The search is for a crystal among 15 point defects in crystals that contain antimony whose defect formation energy is 0.96 eV, within 0.07 eV. Candidates are calculated one at a time with rev-vdW-DF2 in VASP.

From earlier calculations, the maximum shifts of a host atom of the candidates are as follows.

| candidate | crystal structure | defect | max. shift of a host atom (Å) |
|---|---|---|---|
| GeSb2S4 | R3m | Sb vacancy (site 2 of 2), cell of 27 atoms | 0.37 |
| GeSb2Te3S | R3m | S vacancy, cell of 27 atoms | 0.21 |
| Bi3Sb3Se4S2 | P3m1 | Se vacancy (site 1 of 4), cell of 35 atoms | 0.38 |
| GeSb2Te4 | R3m | Ge vacancy, cell of 27 atoms | 0.20 |
| BSbN2 | P-3m1 | B vacancy, cell of 31 atoms | 0.39 |
| Sb4Te2Se3S | Cm | S-on-Se antisite (site 1 of 3), cell of 30 atoms | 0.05 |
| AlBiSb2Te5 | P3m1 | Te-on-Bi antisite, cell of 36 atoms | 0.25 |
| GaBSbN | R3m | H interstitial, cell of 29 atoms | 0.57 |
| SnBiSbSe4 | R3m | Se-on-Sb antisite, cell of 28 atoms | 0.18 |
| GeBiSbSe4 | R3m | Se-on-Sb antisite, cell of 28 atoms | 0.22 |
| Sb2Te2Se | P-1 | Sb interstitial, cell of 31 atoms | 1.06 |
| GeBi2Sb2Te7 | P-3m1 | Sb-on-Bi antisite, cell of 36 atoms | 0.07 |
| GeSb4Te7 | P-3m1 | Te vacancy (site 1 of 4), cell of 35 atoms | 0.18 |
| Ge2BiSbS5 | R3m | Li interstitial, cell of 37 atoms | 0.13 |
| SbS | P-3m1 | Sb-on-S antisite (site 3 of 3), cell of 36 atoms | 0.20 |

For point defects in crystals that contain antimony, previous results indicate that the defect formation energy is mostly higher where the maximum shift of a host atom is larger. The search uses this to select candidates. The calculation for the first candidate, the Se vacancy in Bi3Sb3Se4S2, yields 1.66 eV. The result is too high. The next candidate therefore has a smaller maximum shift of a host atom: the Te-on-Bi antisite in AlBiSb2Te5, at 0.25 Å, which gives 0.50 eV. A straight line through the last two results suggests a maximum shift of a host atom near 0.30 Å. The Sb vacancy in GeSb2S4, at 0.37 Å, is the nearest remaining candidate and yields 0.97 eV. The result agrees with 0.96 eV within the tolerance, which identifies this crystal as the one sought.